## Finding the right biaxial strain in its plane for the minimum direct gap of Mo2Se3S (single layer)

To find the biaxial strain in its plane at which Mo2Se3S (single layer) has a minimum direct gap of 1.392 eV (within 0.010 eV), I did a series of PBE+rVV10L runs with VASP. I should mention that the crystal structures were relaxed beforehand with PBEsol, not with the method used here. Bear in mind that the only settings available for runs are 0, +0.75, +1.5 and +2.25 %.

Starting at 0 %, I obtained 1.603 eV. The first run used a setting at one end of the range, and its result was too high. That leaves only the settings on one side, so I tried +0.75 % next, which gave 1.539 eV. A linear estimate from the last two points puts the target at roughly +2.47 %, so the next run was at +2.25 %, the closest available setting, giving 1.398 eV. That falls within the tolerance, so no further runs were needed.